## Finding the strain along [0001] under uniaxial stress at which Al2AsP (P3m1) reaches a set minimum direct gap

Using GLLB-SC in GPAW, runs at several settings of strain along [0001] under uniaxial stress are made until the minimum direct gap of Al2AsP (P3m1) lies within 0.02 eV of 3.34 eV. All structures come from an earlier relaxation with PBEsol, a different method. Results can be obtained for -3, -2, -1 and 0 %, and for no other settings.

A first calculation at -3 % yields 2.99 eV. Result of the first run: too low, at an extreme setting. That leaves the settings on one side only. Next: -1 %, which gives 3.26 eV.

By a linear estimate from the last two runs, the target lies near -0.4 %. The closest setting available, 0 %, gives 3.33 eV. The search therefore ends here, after three runs, with a result close enough to 3.34 eV.